The question considered is which of 15 films with (001) faces reaches an ionisation energy of 5.4 eV, with a tolerance of 0.1 eV. The ionisation energy is computed candidate by candidate, with PBEsol in GPAW. Earlier calculations give the following values of band gap for the candidates.

```
candidate,crystal structure,film,band gap (eV)
CaCl2(001),–,"10 Å, Ca at the surface",5.1
SiGeSn(001),C2/m,"10.7 Å, H-capped",0.2
CdS2(001),Pa-3,6.3 Å,1.2
Si(001),diamond,"12.2 Å, H-capped",1.0
PbF2(001),Pnma,11.5 Å,4.2
BiS2(001),C2/m,22.0 Å,1.0
CaZnF4(001),I4_1/a,11.0 Å,5.0
GeTe(001),rock salt,4.3 Å,0.3
SiGeN2O(001),P2_1,9.6 Å,2.7
BaTiAg2Se4(001),I222,8.4 Å,1.1
KBrO4(001),I4_1/a,6.5 Å,3.3
NaF(001),rock salt,9.3 Å,5.8
NaBr(001),rock salt,8.9 Å,4.3
CsReN2F2(001),C2/c,6.1 Å,1.7
LiSbS2(001),C2/c,5.5 Å,0.7
```

In earlier results for films with (001) faces, the ionisation energy was mostly higher when the band gap was larger. This tendency is used to select among the candidates.

Calculated first, LiSbS2(001) has an ionisation energy of 4.8 eV.

Too low, so the search moves to a larger band gap. CsReN2F2(001), with 1.7 eV, gives 5.4 eV.

The result is close enough to 5.4 eV, so this is the crystal that was looked for. The search took two runs.